This section determines the strain along [0001] under uniaxial stress at which GaIn2Sb3 (P3m1) has a mean nearest-neighbour distance of 2.7804 Å, within 0.0009 Å, using PBE in SIESTA 5.4.2. Calculations can only be run at -3, -2, -1 and 0 %.

The first run, at 0 %, gives 2.7908 Å. Because stretching a crystal usually moves its atoms apart, a value that is too high calls for a move toward -1 %. The run there gives 2.7849 Å.

A straight line through the last two runs reaches the target at about -1.8 %. The nearest available setting is -2 %, which gives 2.7800 Å. With this, the search is complete after three runs.